Matching a prescribed estimated Vickers hardness within a set of crystals of space group R3

The question here is which of 11 crystals of space group R3 has an estimated Vickers hardness of 15 GPa, within 1 GPa. The estimated Vickers hardness is calculated for one candidate at a time with MACE-MPA-0 in MACE.

For each candidate, the bulk modulus is already known from earlier calculations and is given in the following table.

| candidate | bulk modulus (GPa) |
|---|---|
| Si3Ge3N8 | 214.9 |
| AlGa5N6 | 158.6 |
| Si5SnC6 | 191.1 |
| GaIn6Sb7 | 42.0 |
| In8AsP7 | 54.9 |
| GaIn6As7 | 53.4 |
| Al8AsP7 | 80.9 |
| GaIn6P7 | 69.8 |
| Ga2InSb3 | 45.9 |
| Si5Ge2SnC4 | 125.5 |
| AlGa4InP6 | 80.6 |

The choice of the next candidate draws on earlier results for crystals of space group R3: there, a higher bulk modulus mostly accompanies a higher estimated Vickers hardness. First, GaIn6Sb7 is calculated, giving an estimated Vickers hardness of 3 GPa. Too low a result points to a higher bulk modulus, and Si5SnC6, at 191.1 GPa, is calculated next, yielding 20 GPa. From a straight line through the last two points, a bulk modulus of about 147.2 GPa should meet the target. The nearest candidate left is AlGa5N6, at 158.6 GPa, giving 15 GPa. Here the tolerance is met, and this crystal is the one that was looked for.